At which biaxial strain in the (001) plane does the volume per atom of Pt3SiGe (Cmcm) reach 15.537 Å³, within 0.020 Å³? Calculations with PBE in VASP can answer this. Runs were possible at a fixed set of settings only. These were -3, -2, -1 and 0 %.

The first run is at 0 %. It gives 15.860 Å³. The current value is too high. Here the physics helps, since stretching a crystal usually gives it more volume. The next setting is therefore −1 %. It gives 15.739 Å³. Draw a straight line through the last two points. It reaches the target near −2.7 %. At −3 %, the nearest option, the result is 15.526 Å³. That is within the tolerance, and the search ends.